In this exercise, the pressure is varied until the effective electron mass of AlB3N4 (Pmm2) lies within 0.006 mₑ of 0.981 mₑ. The effective electron mass is calculated with vdW-DF2 in SIESTA. Structures were not relaxed with the method used here but earlier, with rev-vdW-DF2. Keep in mind that calculations are possible at 0, 1.5, 3, 4.5 and 6 GPa only.

At 0 GPa, the first run gives 1.343 mₑ. Since the starting setting was an extreme one and its result came out too high, the search can only move in one direction. Trying 1.5 GPa gives 0.999 mₑ. Since the last step did not go far enough, we continue to 4.5 GPa and get 0.953 mₑ. A straight line through the last two runs reaches the target at about 2.7 GPa. The nearest available setting is 3 GPa, which gives 0.969 mₑ. Between the neighbouring settings 1.5 GPa and 3 GPa, the results bracket 0.981 mₑ, yet both miss the tolerance. Of the two, 3 GPa comes closest with 0.969 mₑ. Interpolating linearly, the target would be reached near 2.4 GPa.